I want the share of Te replaced by Se at which the mean nearest-neighbour distance of CaTe (rock salt) reaches 2.94 Å, within 0.01 Å. I calculate it with PBEsol in GPAW 26.7.0. I can only run the calculation at 0, 50, 75 and 100 %.

The first run, at 0 %, gives 3.15 Å. I started at one end of the available settings and the value was too high. Every remaining setting lies on one side. With 50 % the value is 3.05 Å. Still short of the target. I move further, to 75 %: 3.00 Å. Right way, too small a step. I try 100 %, which gives 2.94 Å. This result is within the tolerance, so no further runs are needed.

All runs described above are listed below in the order I made them.

```
share replaced (%)  mean nearest-neighbour distance (Å)
0                                                  3.15
50                                                 3.05
75                                                 3.00
100                                                2.94
```